### Finding the biaxial strain in the (100) plane that gives MgZnH4O4 (P2/m) a target in-plane stress

The task is to find the biaxial strain in the (100) plane at which MgZnH4O4 (P2/m) has an in-plane stress of −5.26 GPa, to within 0.50 GPa. The in-plane stress is calculated with PBE+D3(BJ) in Quantum ESPRESSO. Calculations can only be carried out at the following settings: -2.4, -1.2, +1.2 and +2.4 %.

A first run is made at −1.2 %, and it gives −2.53 GPa. It is known that more stretching needs more tensile stress. Since the value so far is too high, this points the search toward −2.4 %, and that setting gives −5.28 GPa. This is within the tolerance of the target, so the search ends here.